# Finding the biaxial strain in the (0001) plane that gives MnInO3 (P6_3/mmc) a chosen mean nearest-neighbour distance

Our goal: tune the biaxial strain in the (0001) plane until the mean nearest-neighbour distance of MnInO3 (P6_3/mmc) comes to 1.9736 Å, to within 0.0005 Å. Each run is a PBEsol calculation done in VASP 6.6.1. The list of possible settings is short: -2.4, -1.6, -0.8 and 0 %. Nothing outside that list can be run.

At 0 %, our first calculation comes out at 1.9751 Å. Here the physics tells us where to go: stretching a crystal usually moves its atoms apart. Our value is too high, so we step to -1.6 % and get 1.9695 Å.

A straight line through the last two runs reaches the target at about -0.43 %. The nearest setting we can use is -0.8 %, and it gives 1.9739 Å. That is within the tolerance, and the search stops after three runs.